Ga2O3 (R-3c): net spin moment per atom as a function of share of Ga replaced by Gd

A search was made for the share of Ga replaced by Gd that brought the net spin moment per atom of Ga2O3 (R-3c) to 2.773 μB, within 0.100 μB, using calculations with r2SCANh in the unnamed code. No settings other than 25, 50, 75 and 100 % could be used for the runs.

The first run, at 25 %, gave 0.700 μB.

Because the opening run sat at an extreme of the range and its result fell short of the target, the search continued from the one side left open. Setting 50 % was tried next and yielded 1.400 μB.

The last two results, joined by a straight line, pointed to roughly 99 %. Since 100 % was the nearest available setting, the run was made there, giving 2.800 μB.

The value was within the tolerance, so the search concluded after three runs.